To find which of 10 crystals that contain yttrium came to a density of 5.0 g/cm³, within 0.1 g/cm³, candidates were calculated singly in MACE 0.3.16 with MACE-MPA-0.

For all candidates, the mean atomic mass was known beforehand:

```
candidate  structure  mean atomic mass (u)
SrY4PbO8        Amm2                  55.6
YAl4Ga3N8         Cm                  32.4
Y2AlSi2Sn       C2/m                  63.3
YRe2SiC         Cmcm                 100.3
YScO3         Pmn2_1                  36.4
LaYAl2O6        Pmma                  37.8
YGa2N3          Immm                  45.1
La2YNbO7        Ama2                  52.0
YAl3P3N           Cm                  34.6
KYTaAlO6        P4mm                  43.2
```

In earlier results for crystals that contain yttrium, those with a higher mean atomic mass tended to have a higher density. Candidates were chosen with this in mind.

1. The calculation for YAl3P3N, the starting candidate, gave 2.9 g/cm³.
2. To raise the value, SrY4PbO8 was calculated next, its mean atomic mass being 55.6 u and thus higher. The result was 5.9 g/cm³.
3. The straight line through the last two points reached the target at a mean atomic mass near 49.3 u. The next candidate was therefore La2YNbO7, whose mean atomic mass is 52.0 u. It gave 5.9 g/cm³.
4. Too high. The search moved to a lower mean atomic mass and chose YGa2N3, at 45.1 u, which gave 6.5 g/cm³.
5. The result for YGa2N3 moved away from the target, against the rule of thumb, so the mean atomic mass was not all that counted. To bring the value down, YScO3 was calculated next, its mean atomic mass being 36.4 u and thus lower. The result was 5.0 g/cm³.

With this result the crystal sought was found, and no further candidates were calculated.